Goal: the strain along [100] under uniaxial stress at which the density of TiSn3O8 (Immm) reaches 6.34 g/cm³, within 0.01 g/cm³. Calculations with PET-MAD-S 1.6 in UPET 0.3.1 answer this. At present, runs can be done only at -4.5, -3, -1.5 and 0 %.

Starting at -3 % gives 6.36 g/cm³. The value so far is too high. Since stretching a crystal usually lowers its density, the next run used 0 %, which gave 6.30 g/cm³.

By a straight line through the last two points, the target lies near -2.0 %. At -1.5 %, the closest available, the result is 6.33 g/cm³. The target, 6.34 g/cm³, is met within tolerance. Search complete.